The question was at which biaxial strain in the (0001) plane the density of SiGe3Sn2 (P3m1) reached 5.23 g/cm³, within 0.01 g/cm³. I answered it with calculations using r2SCAN in VASP 6.6.1. I was limited to runs at -1.5, -0.75, 0, +0.75 and +1.5 %, so no intermediate settings were tried.

My first run was at 0 %. It gave 5.10 g/cm³. The result so far was too low, and stretching a crystal usually lowers its density. That pointed to −0.75 % as the next setting, which gave 5.17 g/cm³. Drawing a straight line through the last two results put the target at roughly −1.39 %, so I ran the closest available setting, −1.5 %. It gave 5.23 g/cm³. Since that was close enough to 5.23 g/cm³, no further runs were needed.